### Finding a crystal with a target volume per atom among crystals that contain aluminium

Among 11 crystals that contain aluminium, which has a volume per atom of 10.54 Å³, within 0.60 Å³? To find out, we calculated the volume per atom of one candidate at a time with r2SCAN in VASP 6.6.1. The table below lists the mean atomic mass of each candidate, which is already known.

| candidate | mean atomic mass (u) |
|---|---|
| Sc2AlIn3N6 (P2/m) | 45.4 |
| AlAgSe2 (I-42d) | 73.2 |
| Al3Cu2Ir (Fmm2) | 66.7 |
| Al5InP2N4 (P3m1) | 30.6 |
| AlInO3 (P6_3/mmc) | 38.0 |
| MgAlGaO4 (Imma) | 26.4 |
| Al3InBAs5 (R3m) | 58.1 |
| InAlSb2 (P3m1) | 96.3 |
| Al3GaCu4O8 (C2/m) | 33.3 |
| Al3SbAsP (Imm2) | 51.4 |
| AlNi (Pmmn) | 42.8 |

In earlier results for crystals that contain aluminium, the mean atomic mass and the volume per atom mostly rise together, so that a higher mean atomic mass goes with a larger volume per atom. We use this to pick candidates.

A first calculation for Sc2AlIn3N6 gives 11.62 Å³. Too high a value calls for a lower mean atomic mass. The next candidate is AlInO3, at 38.0 u, and it gives 10.89 Å³. With this result, the crystal is identified after two runs.